The aim is to find the share of Mo replaced by Nb that brings the volume per atom of Mo (bcc) to 16.794 Å³ within 0.100 Å³, using PBEsol calculations performed in GPAW 26.7.0. The available runs are restricted to the settings 0, 25, 50, 75 and 100 %.

The search starts at 100 %, where the result is 17.446 Å³.
Because the initial run was made at the extreme setting and its value was too high, the search could continue in one direction only. At 50 % the value is 16.267 Å³.
A straight line through the last two runs reaches the target at about 72 %. The nearest available setting is 75 %, which gives 16.773 Å³.
This meets the target within the tolerance, and the search is concluded.